Target: minimum direct gap of 1.195 eV ± 0.050 eV among 11 crystals of space group P3m1 that contain sulfur. Candidates are calculated one by one with PBE+D3(BJ) in GPAW. From earlier calculations, the formation energy of each candidate is known:

```
candidate	formation energy (eV/atom)
ZrHf2Se2S4	-1.580
Hf3PtSe5S3	-1.223
ZrSn3Se6S2	-0.676
TiSn4SeS9	-0.687
TiSn3Se3S5	-0.658
AlGa2InS4	-0.731
Pt2Sn2SeS7	-0.464
In8Te2Se5S	-0.430
Cd3SeS2	-0.643
ZrSn2Se5S	-0.751
ZrHfSnS6	-1.316
```

For crystals of space group P3m1 that contain sulfur, earlier results link formation energy and minimum direct gap: where the formation energy is higher, the minimum direct gap is mostly smaller. This sets the order of the search. Run 1, AlGa2InS4: 1.531 eV. Too high. Pt2Sn2SeS7, whose formation energy is -0.464 eV/atom, is higher in formation energy and gives 1.204 eV. The result is close enough to 1.195 eV, and the search ends with this crystal.